# Looking through crystals of space group R-3c for the required volume per atom

I have 15 crystals of space group R-3c to choose from, and I want one with a volume per atom of 24.75 Å³ within 0.80 Å³. I compute the volume per atom for one candidate at a time, with PBE in the unnamed code.

The following table lists the known mean atomic mass for each candidate.

```
candidate  mean atomic mass (u)
Sr3Cl2                     66.8
Na3Cl2                     28.0
Na2H3                       9.8
Sn3Se2                    102.8
Se                         79.0
Pb3Se                     175.1
In2P3                      64.5
Sb2Se3                     96.1
Zr3Cl2                     68.9
Ge3Se2                     75.2
Si3O                       25.1
Pb2Cl3                    104.2
Si3Se2                     48.4
LiNbO3                     29.6
BeCdS3                     43.5
```

Among crystals of space group R-3c, earlier results show that a higher mean atomic mass mostly goes with a larger volume per atom. I let this guide which candidate to try.

The first calculation, for Sb2Se3, gives 31.30 Å³. Since the result is too high, I moved to Sr3Cl2, whose mean atomic mass is lower at 66.8 u. The result is 35.52 Å³. The result for Sr3Cl2 moved away from the target, against the rule of thumb, so the mean atomic mass is not all that counts. I continue the search. Since the result is too high, I moved to Na2H3, whose mean atomic mass is lower at 9.8 u. The result is 13.91 Å³. Drawing a straight line through the two latest results suggests a mean atomic mass of roughly 38.4 u. The closest remaining crystal is BeCdS3, at 43.5 u, which yields 17.02 Å³. The value is too low. So the next pick is In2P3, whose mean atomic mass is higher, at 64.5 u. It gives 25.07 Å³. This is the crystal I was looking for, so the search ends after five runs.